Screening point defects in crystals that contain oxygen for a target defect formation energy

Problem: which of 13 point defects in crystals that contain oxygen has a defect formation energy of -2.986 eV, to within 0.500 eV? We calculate the defect formation energy with PET-MAD-S 1.6 in UPET, one candidate at a time.

Before starting, it helps to collect what earlier calculations tell us about the outward shift of the neighbours of each candidate:

| candidate | crystal structure | defect | mean outward shift of neighbours (Å) |
|---|---|---|---|
| AlGa3O6 | R3 | Al-on-Ga antisite (site 3 of 3), cell of 40 atoms | -0.05 |
| Ti2O | CdI2 type | Ti vacancy, cell of 26 atoms | 0.10 |
| SiGe3O8 | C2/m | Si-on-Ge antisite (site 2 of 2), cell of 36 atoms | -0.07 |
| La2BiO2 | I4/mmm | La vacancy, cell of 24 atoms | 0.20 |
| SiGeO4 | C222_1 | Ge-on-Si antisite, cell of 24 atoms | 0.12 |
| MgCuO2 | I4_1/amd | Mg vacancy, cell of 31 atoms | 0.16 |
| BaNbO3 | cubic perovskite | Ba vacancy, cell of 39 atoms | 0.05 |
| Ba2ScPbO6 | Fm-3m | Ba vacancy, cell of 29 atoms | 0.09 |
| AgO | I4_1/a | O vacancy, cell of 31 atoms | -0.21 |
| AlGaIn2O6 | Cm | Al-on-In antisite (4-fold site), cell of 30 atoms | -0.24 |
| InCu7O4 | C2/m | Cu vacancy (site 3 of 4), cell of 23 atoms | 0.04 |
| Ti3NbO8 | Cmmm | Ti vacancy (site 1 of 2), cell of 23 atoms | 0.17 |
| LiAgIr2O6 | R3 | Li vacancy, cell of 39 atoms | 0.11 |

Previous results for point defects in crystals that contain oxygen indicate that the defect formation energy is mostly higher when the outward shift of the neighbours is larger. That helps us choose among the candidates. For the La vacancy in La2BiO2, the first crystal we calculate, the defect formation energy is 6.300 eV. The value exceeds the target, so the Al-on-Ga antisite in AlGa3O6, with a smaller outward shift of the neighbours of -0.05 Å, comes next and gives -2.966 eV. So this is the crystal we were looking for.